Which strain along [1-100] under uniaxial stress gives W3MoSe4S4 (P3m1) the wanted band gap

We search for the strain along [1-100] under uniaxial stress that brings the band gap of W3MoSe4S4 (P3m1) to 1.292 eV, with a tolerance of 0.010 eV. Each run uses GFN1-xTB in tblite 0.8.0. These calculations start from structures relaxed with PBE+D3(BJ). Only the settings -2.4, -1.2, 0, +1.2 and +2.4 % are available for runs.

We start at 0 % and obtain 1.335 eV.

The result exceeds the target. A second run at −1.2 % is needed to see the trend, and it yields 1.299 eV.

This falls within the tolerance. The search is complete after two runs.